Tuning the ionisation energy of Si (diamond) through the thickness of a hydrogen-capped film with (110) faces

The question was what thickness of a hydrogen-capped film with (110) faces brings the ionisation energy of Si (diamond) to 5.11 eV, give or take 0.02 eV. I searched for the answer with HSE06 in Quantum ESPRESSO 7.5. I should mention that the geometries were relaxed beforehand with PBEsol. I can't choose the setting freely. The runs can be done at 3.8, 5.8, 7.7 and 9.6 Å and at no other values.

Starting at 3.8 Å, I got a value of 5.55 eV. The value from my first run was too high, and that run had used the last setting available in that direction. That left one side only, so I tried 5.8 Å and got 5.27 eV. Still not far enough, so I pushed on to 7.7 Å, which gave 5.17 eV. That moved toward the target, though not enough. I continued to 9.6 Å and got 5.10 eV. That falls within the tolerance, so I did not need further runs. It took four runs in all.